Calculations with SevenNet-0+D3(BJ) in SevenNet serve to find the biaxial strain in the (111) plane at which the volume per atom of SrH2 (fluorite) equals 15.87 Å³ within 0.05 Å³. No settings other than -2.4, -1.2, 0, +1.2 and +2.4 % were accessible to the calculations.

At 0 %, the first run yields 16.16 Å³. The result is too high, and because stretching a crystal usually gives it more volume, the search moves to −2.4 %, where the value is 15.60 Å³.

By a linear estimate from the last two runs, the target lies at about −1.2 %. The nearest setting, −1.2 %, yields 15.88 Å³. The result meets the target of 15.87 Å³ within the tolerance, so the search stops here.